Which crystal should we pick? The candidates are 9 crystals of four elements. The goal is an effective electron mass of 0.056 mₑ, within 0.008 mₑ. We compute the effective electron mass of each candidate separately, with PBE+D3 in SIESTA. The table below lists the minimum direct gap for each candidate. These values come from earlier calculations.

| candidate | minimum direct gap (eV) |
|---|---|
| Ga3In5Se5S3 (Pm) | 0.46 |
| Mg2CdHg2S5 (I-4m2) | 1.12 |
| Cd5HgSe4S2 (P3m1) | 0.40 |
| LiAuIBr (P3m1) | 0.88 |
| MgZn2PbTe4 (P-4m2) | 1.57 |
| Be3Cd4Te6Se (Cm) | 1.36 |
| Al3InAs2P2 (R3m) | 1.68 |
| Mg3HgTeS3 (Cm) | 1.14 |
| Ga2In3AsP4 (R3m) | 0.41 |

In earlier results for crystals of four elements, minimum direct gap and effective electron mass mostly rise together. So we pick candidates by their minimum direct gap.

First up: Mg3HgTeS3. We get an effective electron mass of 0.175 mₑ.

Since the value exceeds the target, the next candidate should have a smaller minimum direct gap. This is Ga3In5Se5S3, at 0.46 eV, which yields 0.094 mₑ.

Too high, so the next pick has a smaller minimum direct gap. That is Cd5HgSe4S2, at 0.40 eV, and it comes out at 0.061 mₑ.

So this is the crystal that matches the target of 0.056 mₑ. The search ends.